## Setting share of P replaced by As to reach a chosen lattice parameter c in Ga2InP3 (Cm)

For Ga2InP3 (Cm), the question is which share of P replaced by As yields a lattice parameter c of 6.87 Å, within 0.01 Å. The answer is sought through LDA calculations performed with SIESTA. Only the settings 0, 16.7, 50, 83.3 and 100 % are accessible to the calculations.

Starting at 0 %, the value obtained is 6.83 Å.

An extreme setting was used for the first run, and the resulting value fell short of the target. The remaining settings all lie on one side of it. Of these, 16.7 % came next and gave 6.87 Å. This lies within the tolerance, and the search ends here.